## Selection from films that contain nitrogen by ionisation energy

Among 12 films that contain nitrogen, the aim is an ionisation energy of 5.6 eV (tolerance 0.1 eV). Candidates are calculated one by one using PBEsol in GPAW. Before the calculations, each crystal structure was relaxed with PBE.

Below, each candidate is given with its band gap from prior calculations.

```
candidate,crystal structure,film,band gap (eV)
ScGa3N4(10-10),–,"11 Å, Sc at the surface",1.389
ScN(001),rock salt,4.5 Å,0.436
GaIn2N3(100),Cmc2_1,5.2 Å,0.211
AlAuC2N4(010),C2/m,6.3 Å,3.426
LiSi2N3(110),Cmc2_1,13.8 Å,3.697
BN(11-20),wurtzite,5.1 Å,3.854
Sc2GaN3(10-10),P-3m1,5.5 Å,2.009
ScAl2Ga3N6(10-10),P31m,9.8 Å,2.205
Li2SnN2(10-11),P-3m1,7.6 Å,1.199
SrSnN2(100),P4/nmm,8.0 Å,0.158
AlGaPN(11-20),R3m,5.3 Å,0.620
AlGaInN3(100),–,"10 Å, Ga at the surface",1.030
```

Guided by earlier results for films that contain nitrogen, in which the ionisation energy is mostly higher where the band gap is larger, the search proceeds accordingly.

The search begins with GaIn2N3(100). Its calculated ionisation energy is 5.0 eV. Too low: the next candidate needs a larger band gap. AlGaInN3(100), at 1.030 eV, yields 5.6 eV. No further candidates need to be examined, since this crystal meets the tolerance.